The question is which biaxial strain in the (010) plane brings the volume per atom of Nb2WMoS8 (Pmm2) to 18.070 Å³, within 0.070 Å³. Calculations with r2SCAN+D3(BJ) in the unnamed code answer it. The available settings are limited to -2, -1, 0, +1 and +2 %.

The first run, at 0 %, gives 18.688 Å³.

The value is too high. Since stretching a crystal usually gives it more volume, the next setting is -1 %, which gives 18.360 Å³.

By a linear estimate the target lies at about -1.9 %. The next run is at the nearest available setting, -2 %: 18.035 Å³.

The result lies within tolerance. Total: three runs.